Starting from 14 films that contain sodium, candidates were calculated one by one with PBE in SIESTA to find one with an ionisation energy of 6.22 eV, within 0.10 eV. The crystal structures had been relaxed with PBEsol before these calculations.

Earlier calculations had already given the band gap for every candidate, as shown in the following table.

```
candidate	crystal structure	film	band gap (eV)
Na3AlP2(001)	Ibam	4.5 Å	0.94
NaS(11-20)	P6_3/mmc	4.5 Å	1.85
NaScZn4N4(100)	P2/m	17.3 Å	1.07
NaVO3(001)	C2/c	11.1 Å	3.00
Na4SnS4(001)	P-42_1c	13.9 Å	2.17
NaMgF3(100)	Pnma	11.0 Å	5.97
Na2PbO2(010)	P2_12_12_1	13.5 Å	2.24
NaLaS2(110)	I4_1/amd	4.1 Å	3.00
KNa2SbS4(001)	I-42m	11.7 Å	2.24
Na2Li3Br5(001)	–	14 Å, Na at the surface	5.18
NaSi2(001)	P4_132	6.4 Å	0.22
Na2CdSnS4(001)	I-42m	16.4 Å	0.61
NaLi2Sc3N3Cl3(010)	Cm	15.0 Å	2.95
Na2Li2TeSe(11-20)	R3m	4.7 Å	2.66
```

In earlier results for films that contain sodium, those with a larger band gap mostly also had a higher ionisation energy, and this trend guided the search.

1. The search started from Na2PbO2(010), which gave 3.66 eV.
2. The value fell short of the target, so the search moved to a larger band gap, taking Na2Li3Br5(001) (5.18 eV). It gave 5.96 eV.
3. The straight line through the two latest results met the target at a band gap of about 5.51 eV, and NaMgF3(100), at 5.97 eV, was the nearest candidate left. It gave 7.85 eV.

The search closed without a result. From the values obtained and the rule that guided the choice of candidates, the band gap sought lay between 5.18 eV and 5.97 eV. Of the candidates still untried, none fell between these limits. Among the crystals computed, Na2Li3Br5(001) was closest, at 5.96 eV.